### Selecting from crystals that contain zinc a crystal with a required band gap

The target is a band gap of 0.788 eV, within 0.080 eV, among 12 crystals that contain zinc. Calculations with PBEsol in the unnamed plane-wave code were done for one candidate at a time. The table below lists the formation energy of each candidate, taken from earlier calculations.

| candidate | structure | formation energy (eV/atom) |
|---|---|---|
| TiZn3NiSiO8 | R3m | -1.94 |
| Zn6Se5S | R3 | -0.69 |
| Zn2Cd3Se2S3 | R3m | -0.64 |
| Lu4Zn2CuIr | R-3m | -0.49 |
| TiZn4SiO8 | F-43m | -2.05 |
| BaZnGaPt | R3m | -0.59 |
| ZnSn3O4 | Cmmm | -0.92 |
| Zn3Be2SeS4 | R3m | -0.84 |
| Zn2AlCu5 | I4/mmm | -0.15 |
| MgZn2Cd2Te5 | R3m | -0.46 |
| MgZnCd2Te4 | Amm2 | -0.49 |
| Zn5Au | P-62m | -0.12 |

Earlier results for crystals that contain zinc show that those with a higher formation energy mostly have a smaller band gap, and this was used to guide the choice of candidates.

The calculation for Zn3Be2SeS4, the first candidate, gives 2.057 eV. The value is above the target, so the next candidate has a higher formation energy. This is Zn5Au (-0.12 eV/atom), which gives 0.000 eV. Based on a straight line through the last two results, the formation energy needed is about -0.40 eV/atom. The closest remaining candidate is MgZn2Cd2Te5 (-0.46 eV/atom), giving 0.780 eV. This lies close enough to the target of 0.788 eV, so the search ended with this crystal after three runs.